Which of 10 crystals with the cubic perovskite structure has a band gap of 7.34 eV, within 0.10 eV? We calculate the band gap for one candidate at a time with G0W0@LDA in ABINIT 10.8.3. The structures used here come from an earlier relaxation with PBE. The mean atomic mass is already known for each candidate:

```
candidate  mean atomic mass (u)
LiTaO3                     47.2
CaZrO3                     35.9
LiMgF3                     17.6
RbCdCl3                    60.8
TaAgO3                     67.4
CaSiO3                     23.2
SrZrO3                     45.4
NaMgF3                     20.9
NaTaO3                     50.4
BaZrO3                     55.3
```

The choice follows a trend seen in earlier results for crystals with the cubic perovskite structure. When the mean atomic mass is higher, the band gap is mostly smaller.

First candidate: SrZrO3. Result: 5.09 eV. The result is below the target. Next is CaSiO3, whose mean atomic mass is lower, at 23.2 u. It gives 5.70 eV. This falls short. The next candidate, LiMgF3, has a lower mean atomic mass of 17.6 u. Its result is 7.29 eV. This is the one that was looked for. The search stops after three runs.